On the biaxial strain in the (001) plane at which HfTi3Si8 (C222) attains a set volume per atom

Target: a volume per atom of 13.845 Å³ for HfTi3Si8 (C222), within 0.030 Å³, reached by adjusting the biaxial strain in the (001) plane. Each run is an LDA calculation in GPAW. Runs can be performed at the following settings only: -1, 0, +1 and +2 %.

First, +1 % is tried, giving 14.292 Å³.

So far the result is too high. It is known that stretching a crystal usually gives it more volume. The next setting was therefore -1 %, which gave 13.847 Å³. This is close enough to the target. The search was completed in two runs.